**The net spin moment per atom of crystals that contain manganese: finding a suitable crystal**

Our task is to find, among 8 crystals that contain manganese, a crystal whose net spin moment per atom equals 0.56 μB within 0.07 μB. Calculations with PBE in VASP are carried out for one candidate at a time.

The mean nearest-neighbour distance of each candidate is known from earlier calculations and is listed in the following table.

```
candidate  structure  mean nearest-neighbour distance (Å)
BaMn2As2      I4/mmm                                2.607
MnCrSO            Pm                                2.038
LaMnCrGe2      I-4m2                                2.627
MnFe2Co2        Fmmm                                2.440
NbMnP           Pnma                                2.393
PrMn2Ge2C     P4/mmm                                2.276
Mn2PF           R-3m                                2.427
GdMn2Sb2       P-3m1                                2.806
```

For crystals that contain manganese, earlier results indicate that the net spin moment per atom is mostly larger where the mean nearest-neighbour distance is larger. The choice of candidate is guided accordingly.

For GdMn2Sb2, the first candidate, the net spin moment per atom is found to be 3.03 μB.

The result exceeds the target. We therefore turn to MnCrSO, whose mean nearest-neighbour distance is smaller at 2.038 Å, and obtain 0.02 μB.

Since the value is too low, the next candidate should have a larger mean nearest-neighbour distance. We choose PrMn2Ge2C (2.276 Å), which gives 0.65 μB.

Let us summarize the search. Following its rule and the results gathered, one expects the desired crystal to have a mean nearest-neighbour distance no lower than 2.038 Å and no higher than 2.276 Å. Inspection of the remaining candidates shows that none has a mean nearest-neighbour distance in this interval, so the search yields no crystal. For comparison, PrMn2Ge2C gave the closest value, 0.65 μB, over the three runs carried out.